### Tuning the mean nearest-neighbour distance of NbW3Se8 (P-6m2) by biaxial strain in the (0001) plane

This page records a search for the biaxial strain in the (0001) plane that brings the mean nearest-neighbour distance of NbW3Se8 (P-6m2) to 2.554 Å (tolerance 0.001 Å), using r2SCAN+rVV10 as implemented in the unnamed code. The setting may take the values 0, +1, +2 and +3 % and no others.

At 0 %, the initial calculation yields 2.547 Å.

So far the value is too low. It is known that stretching a crystal usually moves its atoms apart. The search therefore continues with +1 %, and the result is 2.554 Å. The tolerance is satisfied with this run, which concludes the search after two runs.